Here I determine the pressure at which AlAgS2 (I-42d) reaches a minimum direct gap of 2.178 eV, within 0.007 eV, by calculation with vdW-DF-cx in SIESTA. Runs are only possible at 0, 1, 2 and 3 GPa.

My first calculation is at 0 GPa, and the result is 2.032 eV.

Starting from the extreme setting gave a value that is too low, so I move inward to 1 GPa. The result is 2.082 eV.

A straight line through the last two runs reaches the target at about 2.9 GPa. The nearest available setting is 3 GPa, which gives 2.178 eV.

With this I have met the target of 2.178 eV after three runs.